# Matching a wanted isotopically pure lattice thermal conductivity at 300 K within crystals of space group R3m that contain nitrogen

We look for a crystal with an isotopically pure lattice thermal conductivity at 300 K of 227.34 W/(m K), give or take 5.00 W/(m K), among 9 crystals of space group R3m that contain nitrogen. Each candidate is calculated in turn with r2SCAN in the unnamed code. Below are the candidates together with their known mean atomic mass.

```
candidate  mean atomic mass (u)
HfGe2N4                      54
Ge2SiN4                      33
Al3GaInN5                    34
Ga3In2N5                     51
GaAl3N4                      26
Al2Ga3N5                     33
Ga2In5N7                     58
Sc3AlInN5                    35
AlN                          20
```

In crystals of space group R3m that contain nitrogen, as earlier results show, the isotopically pure lattice thermal conductivity at 300 K mostly decreases as the mean atomic mass becomes higher. This served as our guide in the search.

The first candidate is HfGe2N4, and its isotopically pure lattice thermal conductivity at 300 K comes out as 4.87 W/(m K). The result is below the target. We therefore pick GaAl3N4, whose mean atomic mass is lower at 26 u, and obtain 138.69 W/(m K). To bring the value up, we take AlN, which has a lower mean atomic mass (20 u). This gives 225.80 W/(m K). This crystal is the one the search was after. Finding it took three runs in total.